At which biaxial strain in the (001) plane does the volume per atom of Ge4TeSe3 (Pm) come to 24.63 Å³ within 0.09 Å³? This was determined from a series of rev-vdW-DF2 calculations performed with VASP 6.6.1. Runs are available at -3.6, -2.4, -1.2 and 0 % and at no other settings.

Starting at 0 %, we obtain 24.87 Å³. Because stretching a crystal usually gives it more volume, a result that is too high points towards -1.2 %. The calculation at that setting gives 24.43 Å³. Although the target of 24.63 Å³ is bracketed by the results for the adjacent settings -1.2 % and 0 %, both lie outside the tolerance. Of the two, -1.2 % gives the closer value, 24.43 Å³. Linear interpolation suggests that the target would be reached at roughly -0.7 %.